Using HSE06@PBE in GPAW 26.7.0, we calculate the band gap of 8 crystals of space group R3m that contain phosphorus one at a time until one comes to 1.07 eV, within 0.10 eV. We took the crystal structures as relaxed beforehand with rev-vdW-DF2. The mean atomic mass of each candidate is already known and is listed below.

```
candidate,mean atomic mass (u)
SiSnP2,52.19
LuTlPI,134.31
InPO3,38.76
LiPO3,17.18
SiPbP2,74.31
NaPO3,20.39
SiPbSbP,97.00
AgPO3,37.37
```

Previous results for crystals of space group R3m that contain phosphorus point to a simple trend, in which those with a higher mean atomic mass mostly have a smaller band gap. The choice of candidates follows this trend.

The first candidate is AgPO3, and its band gap comes out as 3.06 eV. That is too high, so next comes a crystal with a higher mean atomic mass: SiPbP2, whose mean atomic mass is 74.31 u. It gives 0.68 eV. To bring the result up, we choose SiSnP2, whose mean atomic mass is lower at 52.19 u. The calculation gives 1.04 eV. This is the crystal we were looking for, and the search ends here.